The question is which biaxial strain in the (100) plane brings the mean nearest-neighbour distance of La3In4Cl (I4/mcm) to 3.04 Å, within 0.01 Å. Each run uses PET-OMat-S in UPET 0.3.1. Available settings for runs: -4.5, -3, -1.5 and 0 %, and none in between.

The first run, at -4.5 %, gives 2.92 Å. The value so far is too low. Since stretching a crystal usually moves its atoms apart, the next run uses -3 %, which gives 2.96 Å. A linear estimate from the last two runs puts the target near 0.0 %. The closest setting, 0 %, yields 3.04 Å. That meets the target of 3.04 Å within tolerance. The search stops here, after three runs.